## Searching crystals of space group Cm for a given band gap

Among 12 crystals of space group Cm, one is wanted with a band gap of 3.378 eV, give or take 0.100 eV. The band gap comes from MS2 calculations in GPAW, run for one candidate at a time. The structures used here come from an earlier relaxation with PBEsol.

The table below gives the known mean atomic mass for each candidate.

\begin{tabular}{lr}
\hline
candidate & mean atomic mass (u) \\
\hline
AlGaO3 & 28.94 \\
SiGeSn2 & 84.53 \\
Ga2SiGeO7 & 32.01 \\
Ta3Si3C5 & 62.47 \\
Sr3La4 & 116.93 \\
Al2Ga2SbAs2P & 62.00 \\
Al2GaAu3Te6 & 123.35 \\
AlGaSe3 & 66.72 \\
Al5Ga3N8 & 28.51 \\
AlSbN2 & 44.19 \\
Si2GeSnC2 & 45.26 \\
AlGaS3 & 38.58 \\
\hline
\end{tabular}

Among crystals of space group Cm, a higher mean atomic mass has mostly gone with a smaller band gap in earlier results. That is a useful guide for picking the next candidate. Starting with AlGaSe3, the calculation gives 1.094 eV. That is too low, so the next candidate has a lower mean atomic mass: AlGaO3, with 28.94 u. It gives 3.442 eV. AlGaO3 meets the target with 3.442 eV, after two runs in all.